**Identifying a crystal with a set maximum zone-centre phonon frequency without LO shift among crystals of 5 elements**

Which of 12 crystals of 5 elements has a maximum zone-centre phonon frequency without LO shift of 857.73 cm⁻¹, within 20.00 cm⁻¹? We calculate maximum zone-centre phonon frequency without LO shift for one candidate at a time, at the PET-OMAD-S level with UPET 0.3.1. Each candidate's mean atomic mass, available beforehand, is tabulated below.

```
candidate	structure	mean atomic mass (u)
ScGe2Sb3Te4Se4	Cm	99
Al2GaInBAs5	R3m	62
Au2HgSnSe3S	Cm	123
ZnCuAgSiS4	I-4	49
Cd2Hg2Te2SeS	Pmm2	124
Mg4HfSi2SnN8	P1	35
AgAuHgSiSe4	I-4	106
Hg3Pb3TeSe2S3	P31m	134
Al2GaInBP5	R3m	40
CsKNaYCl6	F-43m	50
CrWMoTeS12	P4	53
Ag2HgSnSe3S	Cm	101
```

Guided by earlier results for crystals of 5 elements, in which a higher mean atomic mass mostly accompanies a lower maximum zone-centre phonon frequency without LO shift, the search picks candidates accordingly.

1. We begin with Al2GaInBAs5, obtaining 614.04 cm⁻¹.
2. Since the value is too low, Mg4HfSi2SnN8 is tried next, having a lower mean atomic mass of 35 u. It yields 856.31 cm⁻¹.

This crystal is the one sought, and the search ends after two runs.